## Finding the strain along [010] under uniaxial stress that gives ZrTiO4 (Cm) a target mean nearest-neighbour distance

The question here is at which strain along [010] under uniaxial stress the mean nearest-neighbour distance of ZrTiO4 (Cm) reaches 1.908 Å, within 0.001 Å, and we answer it with PBEsol calculations in VASP 6.6.1. Only the settings -1.6, -0.8, 0, +0.8 and +1.6 % are available for runs, so the search is limited to these.

At 0 %, the first calculation yields 1.913 Å. Our current value is too high. Physics points the way here: stretching a crystal usually moves its atoms apart. Following that, we moved to -1.6 % and obtained 1.907 Å. This lies within the tolerance of the target, so the search ends here, after two runs. Between the runs, the value of 1.908 Å would be hit exactly at around -1.333 %.